Search for the biaxial strain in the (001) plane that brings the mean nearest-neighbour distance of Na2Sb2TeSe3 (Pm) to 2.9162 Å, within 0.0010 Å, using PBE+D3(BJ) calculations in SIESTA 5.4.2. Possible settings for the runs: -3, -2, -1 and 0 % only.

Run 1, at 0 %, gives 2.9239 Å. The result is too high, and stretching a crystal usually moves its atoms apart. Moved to -2 % accordingly, which gives 2.9086 Å. From a linear estimate the target lies at about -1.0 %. The run at -1 %, as near as is available, gives 2.9162 Å. This is close enough to 2.9162 Å, so the search ends here, after three runs.